Search over biaxial strain in its plane for a chosen film height of Zr3Hf2S10 (single layer)

Which biaxial strain in its plane brings the film height of Zr3Hf2S10 (single layer) to 2.78 Å, give or take 0.01 Å? The answer comes from PET-MAD-S 1.6 calculations in UPET 0.3.1. The data set covers -2.4, -1.2, 0, +1.2 and +2.4 % and no intermediate settings.

The first run, at 0 %, gives 2.86 Å. One run cannot show the direction, and this one came out too high. The next run, at −2.4 %, gives 2.94 Å.

A straight line through the last two runs reaches the target at about +2.4 %. The nearest available setting is +2.4 %, which gives 2.79 Å. Since this lies within the tolerance of the target, no further runs are needed.

The table below lists every run described above, in the order in which they were made.

| strain (%) | height (Å) |
|---|---|
| 0 | 2.86 |
| −2.4 | 2.94 |
| 2.4 | 2.79 |